# Search for the strain along [1-100] under uniaxial stress that gives CoPtO2 (R-3m) a target mean nearest-neighbour distance

The question is at which strain along [1-100] under uniaxial stress the mean nearest-neighbour distance of CoPtO2 (R-3m) reaches 1.901 Å, within 0.001 Å. Calculations with HSE06 in the unnamed plane-wave code answer it. Only the settings -3, -2, -1 and 0 % are available for runs.

The first setting is 0 %. It yields 1.915 Å. Status: the value is too high. Known relation: stretching a crystal usually moves its atoms apart. Next setting: -1 %. Result: 1.910 Å. A linear estimate from the last two runs gives about -2.8 %. The closest setting available is -3 %. The run there gives 1.901 Å. This matches the target of 1.901 Å closely enough. The search ends.